The aim is to find, among 14 crystals that contain sulfur, a crystal whose effective electron mass is 1.240 mₑ within 0.010 mₑ. We use GLLB-SC in GPAW 26.7.0 and calculate one candidate at a time. Structure relaxation had been done separately, with PBEsol.

From earlier calculations, the candidates have the following band gaps.

| candidate | structure | band gap (eV) |
|---|---|---|
| Cd5HgTe5S | Cm | 0.975 |
| Zn2Cd2SeS3 | Fmm2 | 2.447 |
| ZnCd3SeS3 | Cm | 2.199 |
| CaS | rock salt | 4.565 |
| BaCSIN | P2_1/m | 5.189 |
| MgZn3Se2S2 | P3m1 | 3.140 |
| BiSbS3 | C2 | 1.685 |
| Cd3HgSeS3 | Pm | 1.310 |
| Cd4TeSeS2 | I-42m | 1.599 |
| MgPbS2 | Pmmn | 2.116 |
| ZnCd2SeS2 | P3m1 | 1.646 |
| BeHgS2 | P-4m2 | 2.249 |
| Mg2HgS3 | P3m1 | 2.377 |
| CdS | zinc blende | 2.359 |

Earlier results for crystals that contain sulfur show that those with a larger band gap mostly have a larger effective electron mass. This guides the choice of candidates. We start with BeHgS2, which gives 0.212 mₑ. We need a higher value, so we choose BaCSIN with its larger band gap of 5.189 eV. It gives 1.246 mₑ. The search ends here, since this crystal is the one sought.